## Mean nearest-neighbour distance of TiGaCu6 (P4/mmm) as a function of strain along [001] under uniaxial stress

This section determines the strain along [001] under uniaxial stress at which the mean nearest-neighbour distance of TiGaCu6 (P4/mmm) reaches 2.608 Å, within 0.001 Å. The question is answered by calculations with PBE in VASP. The set of permitted settings comprises 0, +0.75, +1.5 and +2.25 % and nothing beyond these.

The first run, at +2.25 %, gives 2.618 Å. It is known that stretching a crystal usually moves its atoms apart. As the value at this stage is too high, the search proceeds to +1.5 %, which gives 2.613 Å.

According to a linear estimate from the last two runs, the target lies at about +0.75 %. The calculation is carried out at +0.75 %, the nearest available setting, and produces 2.608 Å. The value falls within the accepted tolerance, which brings the search to an end after three runs.

The runs described above are listed in the following table in the order in which they were carried out.

```
strain (%)  mean nearest-neighbour distance (Å)
2.25                                      2.618
1.5                                       2.613
0.75                                      2.608
```